At which pressure does the density of TaNbN2 (P3m1) reach 10.16 g/cm³, within 0.04 g/cm³? We answer this with PBEsol calculations in VASP. The choice is limited to 0, 5, 10 and 20 GPa, the only settings at which runs can be made.

At 0 GPa, the first result is 9.77 g/cm³.

So far the result is too low. We know that pressure raises the density, so we move to 10 GPa and get 10.15 g/cm³.

That is close enough to the target of 10.16 g/cm³, and we are done after two runs.